For Mg2Si (antifluorite), the pressure that gives an elastic constant C44 of 50.0 GPa, within 0.5 GPa, is sought with PBEsol calculations in Quantum ESPRESSO. The search is limited to runs at 0, 2, 4 and 6 GPa.

At 0 GPa, the result is 46.2 GPa. The first run sat at the edge of the settings and fell short. Only one side is left to try. 2 GPa comes next and yields 50.1 GPa.

The result lies within tolerance, and the search is complete after two runs. By interpolation, about 1.95 GPa would give exactly 50.0 GPa.